Using the unnamed code with r2SCAN, we change the isotropic strain for FeNi3 (Cu3Au type) until its shortest interatomic distance lies within 0.01 Å of 2.40 Å. Calculations are limited to the settings -3.48, -2.15, 0 and +2.27 %.

At 0 %, the first result is 2.48 Å.

The value so far is too high. Since stretching the lattice lengthens the bonds, the next setting is -2.15 %, which gives 2.43 Å.

A straight line through the last two runs reaches the target near -3.4 %. The nearest available setting is -3.48 %, which gives 2.40 Å.

That meets the target 2.40 Å within the tolerance. Search complete after three runs.

Table of the runs described above, in the order made:

```
strain (%)  shortest distance (Å)
0                            2.48
-2.15                        2.43
-3.48                        2.40
```